The task is to find the pressure at which CdAs2O6 (P-31m) has a lattice parameter c of 4.8409 Å, within 0.0060 Å. The runs use PBEsol in Quantum ESPRESSO 7.5. Only the following settings are available: 0, 1.5, 3 and 6 GPa.

The search begins at 0 GPa, with a result of 4.8894 Å. Because pressure usually shortens the lattice parameters and the current value is too high, the next setting to try is 3 GPa. This yields 4.8228 Å. From the last two runs, a straight line puts the target at about 2.2 GPa. At 1.5 GPa the value is 4.8552 Å. The target of 4.8409 Å sits between two neighbouring settings, 1.5 GPa and 3 GPa. Neither result is within the tolerance. The best available choice is 1.5 GPa, which gives 4.8552 Å. A linear estimate places the target at about 2.2 GPa.